**NaNb4O5F (P4/mmm): finding the biaxial strain in the (001) plane that gives the wanted density**

The density of NaNb4O5F (P4/mmm) should come to 5.85 g/cm³ (tolerance 0.02 g/cm³). The biaxial strain in the (001) plane is varied, and each setting is calculated with PBEsol in VASP 6.6.1. Calculations are limited to -2, -1, 0, +1 and +2 %.

The first setting tried is +2 %, which gives 5.68 g/cm³. So far the value is too low. Known from physics: stretching a crystal usually lowers its density. Next run uses +1 % and gives 5.76 g/cm³.

The last two runs, joined by a straight line, put the target near -0.1 %. Next is 0 %, the nearest available, with 5.84 g/cm³. That is within the tolerance of the target, so the search stops here.